The aim is to find the biaxial strain in the (100) plane at which the density of La2HSe2I (Pmm2) comes to 6.00 g/cm³, within 0.01 g/cm³, using PBEsol calculations in Quantum ESPRESSO. The accessible settings are limited to -1, 0, +1 and +2 %, and no intermediate values can be run.

The search starts at +2 %, which gives 5.72 g/cm³. Because stretching a crystal usually lowers its density, a value that is too low indicates which side to search next. The choice is 0 %, giving 5.91 g/cm³. Next, a linear estimate through the last two runs gives about -0.9 %, so the run is made at -1 %, the nearest available. It gives 6.00 g/cm³. The search is complete, since this value is within the tolerance.

All runs described above are listed below in the order in which they were made.

| strain (%) | density (g/cm³) |
|---|---|
| 2 | 5.72 |
| 0 | 5.91 |
| -1 | 6.00 |